Calculations with the unnamed plane-wave code, using PBE+D4, are performed candidate by candidate in order to find which of 10 crystals with the rock-salt structure has a lattice parameter a of 5.800 Å, within 0.050 Å. The table below gives the mean atomic mass of each candidate, which is known in advance.

```
candidate  mean atomic mass (u)
ZrS                       61.64
SnSe                      98.84
PrN                       77.46
InAs                      94.87
LaN                       76.46
ZrN                       52.62
LuN                       94.49
HgS                      116.33
YSb                      105.33
ZrC                       51.62
```

The choice is guided by earlier results for crystals with the rock-salt structure, in which the lattice parameter a is mostly larger where the mean atomic mass is higher. The first candidate is ZrC, whose lattice parameter a comes out at 4.686 Å. The value lies below the target, and InAs, whose mean atomic mass of 94.87 u is higher, is tried next. The result is 5.671 Å. Of the candidates not yet calculated, SnSe, with a mean atomic mass of 98.84 u, lies nearest to the linear estimate of 100.53 u. It gives 5.971 Å. No crystal meeting the target of 5.800 Å was found. On the basis of the results and of the rule by which candidates were chosen, its mean atomic mass ought to lie between 94.87 u and 98.84 u. None of the untried candidates falls there, and the closest result, that of InAs, was 5.671 Å.